# Finding the strain along [010] under uniaxial stress that gives Zr2Hf3N5 (Immm) the wanted volume per atom

For Zr2Hf3N5 (Immm), the task is to tune the strain along [010] under uniaxial stress until the volume per atom is 11.190 Å³ to within 0.020 Å³. The calculations were done with PBEsol in Quantum ESPRESSO. Only -4.5, -3, -1.5 and 0 % are available as settings for the runs, so intermediate values can't be checked directly.

I started at -3 % and got 11.303 Å³. The current value is too high, and stretching a crystal usually gives it more volume. That makes -4.5 % the sensible next step. It gave 11.184 Å³. This one is inside the tolerance, which ends the search. Between the calculated settings, interpolation puts exactly 11.190 Å³ at around -4.42 %.